Here is how I looked for the biaxial strain in the (10-10) plane that brings the volume per atom of ZnO (wurtzite) to 11.999 Å³, within 0.030 Å³. All runs used PET-OMat-S+D3(BJ) in UPET. The setup allows runs at -2.4, -1.2, 0, +1.2 and +2.4 %, but not at any other setting.

At 0 %, the first result was 12.132 Å³.
With the current value too high, and given that stretching a crystal usually gives it more volume, the sensible next step was −2.4 %. It produced 11.877 Å³.
Going by a straight line through the last two points, about −1.3 % should hit the target. The nearest setting, −1.2 %, gave 12.004 Å³.
This lands close enough to the target of 11.999 Å³, and the search ended after three runs.